**Effective electron mass across crystals that contain tin: finding a suitable candidate**

This search covers 11 crystals that contain tin. The goal is an effective electron mass of 0.19 mₑ within 0.01 mₑ, and candidates are calculated one after another using r2SCAN in the unnamed plane-wave code.

From earlier calculations, the minimum direct gap of each candidate is already known:

```
candidate          structure  minimum direct gap (eV)
Cs2Sn2O3                R-3m                      1.3
Al2Cd3SnO8                Cm                      1.5
HfSn3O8                 C222                      3.2
Li2WSnO6                P4/m                      3.2
In2Sn2O7               Fd-3m                      1.1
HfCd2SnO6               C2/m                      2.5
BaSnO3      cubic perovskite                      2.0
Cs2RbSn3I9             P-3m1                      0.4
SnSiO4                P6_3mc                      3.8
Ba2CaSn3O9             P-3m1                      2.1
ZrSnPb2O6               Pmm2                      3.0
```

For crystals that contain tin, previous results indicate that the effective electron mass mostly rises with the minimum direct gap: a larger minimum direct gap tends to mean a larger effective electron mass. The choice of candidate follows this trend.

1. First up is Cs2RbSn3I9, with a calculated effective electron mass of 0.09 mₑ.
2. Since the value is too low, the next choice is Cs2Sn2O3, whose minimum direct gap of 1.3 eV is larger. It yields 0.32 mₑ.
3. According to a straight line through the two most recent results, the target corresponds to a minimum direct gap of about 0.8 eV. The candidate closest to this value is In2Sn2O7, with 1.1 eV, and it produces 0.18 mₑ.

That meets the requirement, and this crystal is the one the search was after. The search took three runs.